We determine the share of Sc replaced by Ga at which Sc2O3 (R-3) has a density of 4.188 g/cm³. The tolerance is 0.100 g/cm³. Calculations use MACE-MPA-0 as implemented in MACE 0.3.16. Calculations are available only at 0, 25, 50, 75 and 100 %.

We begin with 0 %, which gives 3.622 g/cm³.
A value that is too low results from the first, extreme setting. Only the settings on one side stay in play. 50 % follows and gives 4.867 g/cm³.
A linear estimate places the target near 23 %. The closest available setting is 25 %. The run gives 4.146 g/cm³.
With this result inside the tolerance, the search stops.